Candidates among crystals of two elements with a prescribed Fermi velocity

Which of 9 crystals of two elements has a Fermi velocity of 5.055 ×10⁵ m/s, within 0.300 ×10⁵ m/s? The Fermi velocity is calculated for one candidate at a time, with PBEsol in SIESTA 5.4.2.

Values of the mean nearest-neighbour distance from earlier calculations are given below for all candidates.

| candidate | mean nearest-neighbour distance (Å) |
|---|---|
| Nb2C (CdI2 type) | 2.1832 |
| WSi2 (fluorite) | 2.5303 |
| NiSn (NiAs type) | 2.5495 |
| LiPt (CsCl type) | 2.5196 |
| Cd3Pd (Cu3Au type) | 2.9484 |
| In2Ni (P4/mmm) | 2.6611 |
| GaS (rock salt) | 2.6039 |
| ZrS (zinc blende) | 2.4623 |
| TaNi2 (I4/mmm) | 2.5667 |

A trend known from earlier results for crystals of two elements was used: a larger mean nearest-neighbour distance mostly goes with a higher Fermi velocity.

The search begins with In2Ni, which gives 7.098 ×10⁵ m/s.

A crystal with a smaller mean nearest-neighbour distance is required, as the last value is too high. WSi2, whose mean nearest-neighbour distance is 2.5303 Å, yields 5.090 ×10⁵ m/s.

The target of 5.055 ×10⁵ m/s is matched within the tolerance by this crystal, and the search was closed after two runs.